## Minimum direct gap among crystals of four elements

Exercise: which of 10 crystals of four elements has a minimum direct gap of 1.29 eV, within 0.20 eV? The minimum direct gap is calculated one candidate at a time with PBEsol in Quantum ESPRESSO 7.5. Earlier calculations give the following values of mean nearest-neighbour distance for the candidates.

```
candidate	structure	mean nearest-neighbour distance (Å)
Y6ScInN8	P2/m	2.3706
Sc2HfGeO7	Cm	1.8783
HgPbAsBr	R3m	2.6599
ZnCd2HgS4	P-4m2	2.4572
MgCd3SeS3	R3m	2.4962
Si2GeSnO8	Cmmm	1.8246
K2NbVO6	Fm-3m	2.0697
K2PNO6	Pm	1.6283
LiZnPO4	I-4	1.6726
HgPbSeS	R3m	2.8340
```

Earlier results for crystals of four elements show that those with a larger mean nearest-neighbour distance mostly have a smaller minimum direct gap. This guides the choice of the next candidate.

The first candidate is HgPbSeS. Its minimum direct gap comes out as 0.73 eV.

The result is below target, so a smaller mean nearest-neighbour distance is called for. HgPbAsBr has 2.6599 Å and comes out at 1.10 eV.

This crystal is the one sought, and the search ends.